One at a time, 13 elemental crystals are calculated with PBEsol in the unnamed plane-wave code until one gives an electron–phonon coupling constant of 0.35 within 0.04.

The table below lists the Fermi velocity of each candidate, known from earlier calculations.

| candidate | structure | mean Fermi velocity (×10⁵ m/s) |
|---|---|---|
| Ag | P6_3/mmc | 13.63 |
| Cu | R-3m | 10.07 |
| Y | P6_3/mmc | 2.58 |
| Lu | R-3m | 2.77 |
| Re | fcc | 7.43 |
| Ti | fcc | 3.56 |
| Pt | P6_3/mmc | 3.38 |
| Li | hcp | 7.63 |
| Hf | fcc | 4.78 |
| Rh | P6_3/mmc | 4.21 |
| Sr | bcc | 2.88 |
| Cu | fcc | 10.87 |
| Pt | I4/mmm | 6.73 |

Earlier results for elemental crystals indicate that those with a higher Fermi velocity mostly have a smaller electron–phonon coupling constant, which is used to guide the search.

First in line is Pt (P6_3/mmc), with an electron–phonon coupling constant of 0.67.

A higher Fermi velocity is needed, and Pt (I4/mmm) (6.73 ×10⁵ m/s) is calculated next, returning 0.38.

This identifies the crystal sought, which concludes the search.